Screening crystals that contain indium for a target maximum zone-centre phonon frequency without LO shift

Target: a maximum zone-centre phonon frequency without LO shift of 244 cm⁻¹, within 10 cm⁻¹, among 11 crystals that contain indium. Candidates are run one by one with PBEsol in the unnamed code.

For each candidate, the bulk modulus from earlier calculations is as follows.

| candidate | bulk modulus (GPa) |
|---|---|
| Ga2In3As5 (Imm2) | 60 |
| LaIn3 (Cu3Au type) | 59 |
| GaIn3As2N2 (P-4m2) | 87 |
| In3Ni2Au (Cmmm) | 112 |
| Y3In2N5 (Immm) | 168 |
| Ga5InP6 (Cm) | 81 |
| YInN2 (P4/mmm) | 166 |
| InN (wurtzite) | 136 |
| Ti3In3Ir2 (P-62m) | 153 |
| MnInAsSe (R3m) | 54 |
| YScIn2N4 (R-3m) | 183 |

Earlier results for crystals that contain indium show that those with a higher bulk modulus mostly have a higher maximum zone-centre phonon frequency without LO shift. This guides the choice here.

1. LaIn3 is run first and yields 145 cm⁻¹.
2. Too low. Next comes GaIn3As2N2, with a higher bulk modulus of 87 GPa, giving 450 cm⁻¹.
3. Joining the last two results by a straight line points to a bulk modulus of about 68 GPa. Among the rest, Ga2In3As5, at 60 GPa, is closest. Its result is 249 cm⁻¹.

With this result the search is complete: this crystal meets 244 cm⁻¹.